Using PBE+D3(BJ) in CP2K, the minimum direct gap was computed candidate by candidate to find, among 14 crystals that contain lanthanum, one at 3.448 eV within 0.100 eV. The following table contains the mean atomic mass of all candidates, which was known in advance.

| candidate | structure | mean atomic mass (u) |
|---|---|---|
| LaCuSeO | P4/nmm | 74.4 |
| LaAgO2 | R-3m | 69.7 |
| RbLaS2 | R-3m | 72.1 |
| LaAlO3 | cubic perovskite | 42.8 |
| LaAgSO | P3m1 | 73.7 |
| NaLaO2 | R-3m | 48.5 |
| LaBiS2O | P4/nmm | 85.6 |
| LaCuO2 | R-3m | 58.6 |
| NaLaSO | P4/nmm | 52.5 |
| RbLaAsCl | R3m | 83.7 |
| LaAlO3 | R-3c | 42.8 |
| Na2La2SeO3 | Imm2 | 56.3 |
| LaCuSO | P4/nmm | 62.6 |
| LaLuO3 | P3m1 | 72.4 |

Among crystals that contain lanthanum, a higher mean atomic mass had mostly gone with a smaller minimum direct gap in earlier results, and this was used to select the next candidate.

The calculation for LaAgSO, the first candidate, yielded 0.192 eV. The value lay below the target, and the search moved to a lower mean atomic mass. The candidate LaAlO3 (cubic perovskite), with a mean atomic mass of 42.8 u, gave 3.485 eV. This value fell within the tolerance, so the crystal was accepted and the search was concluded.